## Screening films that contain phosphorus by their ionisation energy

We search among 8 films that contain phosphorus for one whose ionisation energy equals 5.27 eV to within 0.02 eV. Each candidate is calculated in turn, using PBEsol in GPAW. The structures used here were not relaxed with the same method but had been relaxed beforehand with LDA. Earlier calculations give the band gap of each candidate, and these values are listed in the table below.

| candidate | crystal structure | film | band gap (eV) |
|---|---|---|---|
| Al2AsP(11-20) | P3m1 | 7.8 Å | 1.73 |
| Al2GaP3(11-20) | P3m1 | 9.6 Å | 0.90 |
| Ga2SbP(11-20) | R3m | 4.0 Å | 1.56 |
| InCuPI(11-20) | R3m | 14.5 Å | 0.86 |
| AlInSbP(11-20) | R3m | 4.2 Å | 1.74 |
| Si15P2N18(0001) | – | 7 Å, P at the surface | 1.33 |
| Ga2AsP(11-20) | R3m | 3.9 Å | 1.66 |
| GaAlP2(11-20) | P3m1 | 7.6 Å | 1.76 |

Among films that contain phosphorus, a larger band gap has mostly gone together with a higher ionisation energy in earlier results, and the search uses this to decide which candidate to try. The search begins with InCuPI(11-20), which yields 4.70 eV. Being below the target, the result points toward a larger band gap, so we calculate Ga2SbP(11-20) (1.56 eV) and find 5.10 eV. The result falls short of the target. We therefore choose AlInSbP(11-20), with its larger band gap of 1.74 eV, and the calculation gives 5.26 eV. With that, the search is over, since this crystal matches the target within the tolerance after three runs.